## Share of Mg replaced by Hg required for a given volume per atom of MgZnO2 (P-4m2)

The aim is to find the share of Mg replaced by Hg at which the volume per atom of MgZnO2 (P-4m2) reaches 13.4 Å³, within 0.2 Å³. This is determined by calculations with MACE-MPA-0+D3(BJ) in MACE. Only the settings 0, 33.3, 66.7 and 100 % can be used for the runs.

Starting at 66.7 % gave 13.8 Å³. A value above the target was obtained, and one run alone gives no direction, so 33.3 % was tried next, with the result 12.8 Å³. No setting meets the target. The target of 13.4 Å³ lies between the results for the neighbouring settings 33.3 % and 66.7 %, but neither is within the tolerance. The closest result, 13.8 Å³, was obtained with 66.7 %. Linear interpolation between the two results reaches the target at about 53 %.